Search over biaxial strain in the (100) plane for a target density of RbReO4 (I4_1/a)

At which biaxial strain in the (100) plane does the density of RbReO4 (I4_1/a) reach 4.875 g/cm³, within 0.007 g/cm³? Calculations with PBEsol in Quantum ESPRESSO 7.5 are used to find it. The choice of setting is restricted to 0, +1, +2 and +3 %.

Starting at +3 % gives 4.832 g/cm³. Because stretching a crystal usually lowers its density, a value that is too low calls for a move toward +1 %. That run gives 4.930 g/cm³. A linear estimate from the last two runs puts the target near +2.1 %. The next run is at +2 %, the closest setting available, and gives 4.879 g/cm³. This matches the target within tolerance. Three runs in total.